**Which pressure gives Rh (fcc) the density of states near the Fermi level we want?**

Using PBEsol in VASP, I look for the pressure at which the density of states near the Fermi level of Rh (fcc) equals 1.18 states/eV per atom, within 0.01 states/eV per atom. You can choose among 0, 3, 6 and 12 GPa, since these are the settings at which runs can be done.

My first run, at 6 GPa, gives 1.22 states/eV per atom. I am above the target and do not yet know in which direction to go. At 3 GPa I get 1.24 states/eV per atom. According to a linear estimate from the last two runs, about 12.0 GPa should hit the target. The nearest available choice is 12 GPa. It yields 1.18 states/eV per atom. That is within the tolerance, which ends the search.